### Screening crystals of three elements for a target bulk modulus

Using PBE in VASP, I went through 10 crystals of three elements one at a time to find one with a bulk modulus of 179 GPa, allowing 5 GPa.

Values of volume per atom for all candidates were available from earlier calculations, as follows:

| candidate | structure | volume per atom (Å³) |
|---|---|---|
| Tl3I2Br | P-6m2 | 42.926 |
| NbNiSi | half-Heusler | 15.177 |
| InFeCo2 | Heusler | 13.331 |
| ZrGeO4 | P2_1 | 10.966 |
| CdPbF4 | P4/mmm | 15.735 |
| Pb5Te4Se | C2/m | 34.263 |
| InAg6Sn | P4/mmm | 19.206 |
| SrTiN2 | P4/nmm | 14.736 |
| Y4PSe3 | Pm-3m | 23.619 |
| TiAlIr2 | P4/mmm | 14.535 |

For crystals of three elements, a larger volume per atom had mostly gone with a lower bulk modulus in earlier results. I chose candidates with that in mind.

The first candidate was CdPbF4, and its bulk modulus came out as 79 GPa. The result fell short, so the next pick was InFeCo2, which has a smaller volume per atom (13.331 Å³). That gave 160 GPa. Since the value was too low, I went for ZrGeO4, with a smaller volume per atom of 10.966 Å³. It came out at 177 GPa. With this crystal inside the tolerance, the search was complete after three runs.